Here we have 12 crystals of space group P-43m that contain tellurium, and we want the one whose shear modulus is 20 GPa, within 1 GPa. We'll compute shear modulus candidate by candidate with Stillinger-Weber in LAMMPS.

From earlier calculations we already know the volume per atom for every candidate. The table lists them.

```
candidate  volume per atom (Å³)
Zn3HgTe4                 29.612
Zn4Te3Se                 26.892
ZnCd3Te4                 32.518
Hg4Te3Se                 32.249
Cd4Te3Se                 32.327
Hg4TeSe3                 29.476
Zn4TeSe3                 24.306
ZnHg3Te4                 32.309
CdHg3Te4                 33.769
Cd4Te3S                  31.517
Zn3CdTe4                 29.683
Cd4TeS3                  26.962
```

In crystals of space group P-43m that contain tellurium, the trend from earlier results is that the shear modulus is mostly lower where the volume per atom is larger. We'll let that guide the choice.

Our first calculation is for Cd4TeS3, and it gives 34 GPa.

Too high. Next is ZnCd3Te4, whose volume per atom is larger at 32.518 Å³, and it gives 20 GPa.

This one meets the target of 20 GPa within the tolerance, which makes it the crystal we were after.